## A target band gap: choosing among crystals with the wurtzite structure

Which of 13 crystals with the wurtzite structure has a band gap of 1.9 eV, within 0.2 eV? We calculate the band gap for one candidate at a time, with G0W0@LDA in ABINIT 10.8.3. The structures used here come from an earlier relaxation with PBE, a different method.

This table lists the known mean atomic mass of each candidate.

```
candidate  mean atomic mass (u)
AgCl                      71.66
CuI                       95.22
SiC                       20.05
AlN                       20.49
MgO                       20.15
MgTe                      75.95
GaN                       41.87
BN                        12.41
GaP                       50.35
CuCl                      49.50
SnC                       65.36
InP                       72.90
ZnO                       40.69
```

Earlier results show a rule for crystals with the wurtzite structure: if the mean atomic mass is higher, the band gap is mostly smaller. The choice follows this rule. The calculation for InP, the first candidate, gives 1.0 eV. That is too low, so the next crystal should have a lower mean atomic mass: SnC, with 65.36 u. It gives 1.4 eV. The last two results give a linear estimate of about 55.93 u for the mean atomic mass. Of the remaining crystals, GaP, at 50.35 u, is nearest, and it gives 2.0 eV. This crystal meets the target within the tolerance, and the search ends after three runs.